## Searching among crystals of space group I4/mmm that contain ruthenium for a target Drude plasma energy

Out of 11 crystals of space group I4/mmm that contain ruthenium, we wanted the one whose Drude plasma energy is 9.001 eV, give or take 0.200 eV. Each candidate was calculated in turn with PBE, using VASP. Here is the volume per atom of each candidate, taken from earlier calculations:

```
candidate  volume per atom (Å³)
LaRu2As2                  19.20
RhRu4                     13.86
PtRu4                     14.18
LaRu2Si2                  17.95
LaRu2P2                   17.79
SrRu2As2                  20.09
BaRu2Bi2                  26.57
BaRu2As2                  21.70
Al3Ru2                    13.81
IrRu4                     13.95
Ru2Ge3                    14.91
```

Among crystals of space group I4/mmm that contain ruthenium, a larger volume per atom has mostly gone with a lower Drude plasma energy in earlier results. I used that to guide the choice. The first candidate is BaRu2Bi2, and its Drude plasma energy comes out at 2.237 eV. Since the value falls short, the next candidate is IrRu4, whose volume per atom of 13.95 Å³ is smaller. The result is 8.869 eV. That is close enough to 9.001 eV, so the search stops with this crystal.